On the pressure required for a chosen volume per atom in AlMoB (Cmcm)

The task is to determine the pressure that brings the volume per atom of AlMoB (Cmcm) to 10.963 Å³ ± 0.040 Å³, by calculations with SevenNet-l3i5 in SevenNet. No setting other than 0, 5, 10 and 15 GPa is available for a run.

Starting at 0 GPa, the calculation returns 11.743 Å³. It is established that pressure lowers the volume per atom. With the value so far too high, the search continues at 10 GPa. The result is 11.202 Å³.

A linear estimate from the last two results puts the target near 14.4 GPa. The closest setting available, 15 GPa, gives 10.984 Å³. This meets the tolerance. The search is complete.